# Finding a crystal with a set density of states near the Fermi level among crystals of space group R3m that contain sulfur

I have 12 crystals of space group R3m that contain sulfur to choose from, and I want one with a density of states near the Fermi level of 0.23 states/eV per atom within 0.03 states/eV per atom. I compute the density of states near the Fermi level for one candidate at a time, with rev-vdW-DF2 in VASP. Here are the known values of the mean nearest-neighbour distance for the candidates, taken from earlier calculations.

```
candidate   mean nearest-neighbour distance (Å)
GeSnBi2S5                                2.7087
CuPbTeS                                  2.4299
In2GeTe2S2                               2.7034
TaSeS                                    2.5192
ScGe2BiS5                                2.5713
PbSnS3                                   2.6561
TiS2                                     2.4372
VS2                                      2.3416
ReMoS4                                   2.4080
ReTeS                                    2.5119
NiPt3S4                                  2.2925
In2PbTe2S2                               2.8276
```

To choose the next candidate, I relied on earlier results for crystals of space group R3m that contain sulfur: in these, a larger mean nearest-neighbour distance mostly comes with a lower density of states near the Fermi level.

First I calculated ReMoS4, and the density of states near the Fermi level is 0.68 states/eV per atom. Since the result is too high, I moved to GeSnBi2S5, whose mean nearest-neighbour distance is larger at 2.7087 Å. The result is 0.14 states/eV per atom. A straight line through the last two results puts the target at a mean nearest-neighbour distance of about 2.6586 Å. Of the remaining candidates, PbSnS3 comes nearest (2.6561 Å), and it gives 0.15 states/eV per atom. Since the result is too low, I moved to TaSeS, whose mean nearest-neighbour distance is smaller at 2.5192 Å. The result is 0.78 states/eV per atom. The value is above the target. I therefore chose ScGe2BiS5, with its larger mean nearest-neighbour distance of 2.5713 Å, and got 0.24 states/eV per atom. With this result, I have found the crystal I was looking for, after five runs.